Using MACE and MACE-MPA-0, the Young's modulus is calculated for candidates from a set of 13 crystals that contain lanthanum, one at a time, until a value within 5.00 GPa of 54.92 GPa is found.

Earlier calculations give the following values of mean nearest-neighbour distance for the candidates.

| candidate | structure | mean nearest-neighbour distance (Å) |
|---|---|---|
| La4Zr2SiO12 | R-3 | 2.0541 |
| LaSnPb2 | P4/mmm | 3.4607 |
| LaNbAlPbO6 | P4_2/mmc | 2.1130 |
| LaGaInNi | Cmmm | 2.6840 |
| LaScCO | R3m | 2.4168 |
| La2ScGaO6 | Fm-3m | 2.1320 |
| Li3LaMn2 | P6/mmm | 2.7562 |
| Sr2LaRuO6 | R-3 | 2.1373 |
| La2AlPt4Si2Ge | P2_1/m | 2.6548 |
| La2TaNbO8 | P2 | 2.0164 |
| La2LuScO6 | Pm | 2.1428 |
| Li2LaGa | Heusler | 2.9754 |
| LiLaSn2O6 | P4/mmm | 2.1905 |

The choice is guided by earlier results for crystals that contain lanthanum: in these, the Young's modulus is mostly lower where the mean nearest-neighbour distance is larger.

1. For Li2LaGa, the first crystal calculated, the Young's modulus comes out as 69.98 GPa.
2. Above target. Selecting a larger mean nearest-neighbour distance: LaSnPb2, mean nearest-neighbour distance 3.4607 Å, result 54.90 GPa.

This crystal meets the criterion, which concludes the search.